### Search over strain along [100] under uniaxial stress for a target band gap in MgF2 (rutile)

The target is a band gap of 6.82 eV for MgF2 (rutile), with a tolerance of 0.01 eV. We vary the strain along [100] under uniaxial stress and compute each setting with WC in SIESTA. We restrict the calculations to the settings -4.5, -3, -1.5 and 0 %, since the setup admits no others.

We start at 0 % and obtain 6.74 eV. The first run uses the outermost setting and returns a value that is too low, so every remaining candidate lies on one side of it. The next run uses -1.5 % and gives 6.76 eV. The direction is right and the step too small. We run next at -3 %, which yields 6.79 eV. A straight line through the two latest runs points to about -4.5 %. The closest available setting, -4.5 %, returns 6.82 eV. The result meets the target of 6.82 eV within the tolerance, so the search stops here.